### Finding the shear strain between [1-100] and [11-20] for a target band gap in BP (wurtzite)

The task is to find the shear strain between [1-100] and [11-20] that gives BP (wurtzite) a band gap of 1.14 eV. The result may differ from the target by 0.03 eV. Each run uses rSCAN in GPAW. The only settings that can be computed are 0, +2.25, +4.5 and +6.75 %.

We begin with a run at 0 %. This gives 1.20 eV. With the starting setting at the edge of what is available and its result above the target, the search can only proceed in one direction. It moves to +4.5 %, where the calculation returns 0.70 eV.

The results at 0 % and +4.5 % bracket the target. So +2.25 %, between these two, is tried next. It gives 1.04 eV. Between 0 % and +2.25 % the result passes the target of 1.14 eV. Neither of these neighbouring settings lands within the tolerance. There is no further setting between them. The closest is 0 %, giving 1.20 eV. Linear interpolation places the target at about +0.8 %.